We sought, among 11 crystals of four elements, one with a mean nearest-neighbour distance of 2.71 Å, within 0.02 Å. The mean nearest-neighbour distance was calculated for one candidate at a time, using r2SCAN+SOC in the unnamed code. Already known for all candidates, the mean atomic mass is shown below.

| candidate | structure | mean atomic mass (u) |
|---|---|---|
| SrBiBrO2 | Cmcm | 82 |
| HfMo2SiC4 | P3m1 | 56 |
| MgPb5Te3Se3 | P3m1 | 140 |
| ZrTiCN | R3m | 41 |
| In2CuAsSe2 | I-4m2 | 88 |
| In2CuSbSe2 | I-4m2 | 95 |
| In2AgBiSe2 | I-4m2 | 117 |
| In2CuBiSe2 | I-4m2 | 110 |
| TiTaAl5W | P4/mmm | 68 |
| GaCu2BSe4 | I-4 | 65 |
| ZrHf2TaN4 | P3m1 | 86 |

Guided by earlier results for crystals of four elements, candidates were chosen on the basis that a higher mean atomic mass mostly goes with a larger mean nearest-neighbour distance among them.

The first candidate, MgPb5Te3Se3, gives a mean nearest-neighbour distance of 2.88 Å. Being too high, the value calls for a lower mean atomic mass. For In2AgBiSe2, with 117 u, the result is 2.70 Å. After two runs, In2AgBiSe2 gives 2.70 Å, which meets the target of 2.71 Å.